Looking for the pressure that puts the lattice parameter b of BaSi (Cmcm) at 11.89 Å to within 0.01 Å, using PBEsol calculations in SIESTA. The available settings are limited to 0, 0.5, 1 and 1.5 GPa, and the answer must be sought among these.

First run at 0 GPa: 11.95 Å. 0.5 GPa is the next setting to try, since the current value is too high and pressure usually shortens the lattice parameters. It comes out at 11.89 Å. That is within the tolerance, so the search stops here after two runs.